**Search over biaxial strain in the (001) plane for a target in-plane stress of W3Mo4 (Fmmm)**

Runs with EAM in LAMMPS were carried out on W3Mo4 (Fmmm) to find the biaxial strain in the (001) plane that gives an in-plane stress of 5.61 GPa, within 0.70 GPa. Calculations can be carried out only at the following settings: -1.6, -0.8, +0.8 and +1.6 %.

A first run was made at +1.6 %, giving 7.36 GPa.

With the value so far being too high, the search is moved towards −0.8 %, because more stretching needs more tensile stress. This run gives −4.18 GPa.

As the target is enclosed by the runs at −0.8 % and +1.6 %, the setting +0.8 % between them was chosen. It gave 3.84 GPa.

No available setting meets the tolerance. The results for the neighbouring settings +0.8 % and +1.6 % enclose the target of 5.61 GPa, and the closer of the two is obtained with +1.6 %, at 7.36 GPa. Linear interpolation between them places the target at about +1.20 %.